### Matching a wanted maximum zone-centre phonon frequency without LO shift within a set of crystals that contain sulfur

The task is to find, among 11 crystals that contain sulfur, a crystal with a maximum zone-centre phonon frequency without LO shift of 240 cm⁻¹, within 10 cm⁻¹. We calculate the maximum zone-centre phonon frequency without LO shift for one candidate after another, with r2SCAN in VASP. Before starting, it helps to recall the volume per atom of the candidates, known from earlier calculations:

| candidate | structure | volume per atom (Å³) |
|---|---|---|
| TlSbS2 | R-3m | 25.92 |
| AlAgSeS | R3m | 23.43 |
| Hg3SeS2 | P3m1 | 27.32 |
| Cu2HgSiTe3S | Cm | 25.70 |
| Rb2S | antifluorite | 39.15 |
| RbLaS2 | R-3m | 30.84 |
| Ca2MgS3 | P-3m1 | 21.21 |
| Cd3TeS2 | P3m1 | 28.48 |
| KLuS2 | R-3m | 24.75 |
| Mg2SeS | P-4m2 | 24.32 |
| BeSO4 | I-4 | 11.55 |

For crystals that contain sulfur, earlier results suggest a simple trend: the volume per atom and the maximum zone-centre phonon frequency without LO shift tend to move in opposite directions, so a larger volume per atom mostly means a lower maximum zone-centre phonon frequency without LO shift. We let this trend guide the search.

We start the search with AlAgSeS and obtain 548 cm⁻¹.

This is too high, so we turn to a crystal with a larger volume per atom: RbLaS2, whose volume per atom is 30.84 Å³. It gives 242 cm⁻¹.

Since this falls within the tolerance, this crystal is the answer, found after two runs.